Calculations with GFN1-xTB in tblite 0.8.0 were made one candidate at a time to find which of 13 phosphorus-doped crystals had a maximum gap near the Fermi level of 8.04 eV, with a tolerance of 0.20 eV. The table below lists the change in volume per atom of the candidates, taken from earlier calculations.

```
candidate	crystal structure	defect	change in volume (%)
Si2GeC3	P3m1	P-doped, cell of 24 atoms	-0.4
W2Se3S	P3m1	P-doped, cell of 24 atoms	-1.4
SiC3	R3m	P-doped, −0.75% biaxial strain in the (0001) plane, cell of 28 atoms	2.5
BN	wurtzite	P-doped, cell of 48 atoms	4.0
Si7SnC8	Cm	P-doped, cell of 32 atoms	3.4
GeC7	P-43m	P-doped, cell of 64 atoms	-0.4
ZrSeS	Imma	P-doped, cell of 24 atoms	-1.1
Si3Ge	P3m1	P-doped, −1.5% biaxial strain in the (0001) plane, cell of 36 atoms	-0.3
WMoSeS3	Pm	P-doped, cell of 24 atoms	-2.1
Si7Ge	P-42m	P-doped, +2.4% biaxial strain in the (001) plane, cell of 32 atoms	-0.5
Si3Ge6Sn	Cm	P-doped, cell of 30 atoms	-0.8
Si5Ge3	Pmm2	P-doped, +1.5% biaxial strain in the (001) plane, cell of 32 atoms	-0.8
WS2	P6_3/mmc	P-doped, cell of 24 atoms	-1.5
```

In choosing among the candidates, use was made of earlier results for phosphorus-doped crystals: those with a larger change in volume per atom had mostly shown a larger maximum gap near the Fermi level.

A first calculation, for P-doped GeC7, gave a maximum gap near the Fermi level of 4.21 eV.

Since the result was too low, the search moved to P-doped Si7SnC8, a crystal with a larger change in volume per atom of 3.4 %. Its value was 1.20 eV.

With P-doped Si7SnC8, the search moved away from the target, contrary to the rule of thumb. The change in volume per atom clearly did not account for everything, and the search continued. Since the result was too low, the search moved to P-doped BN, a crystal with a larger change in volume per atom of 4.0 %. Its value was 8.00 eV.

This crystal was therefore the one sought, and the search ended after three runs.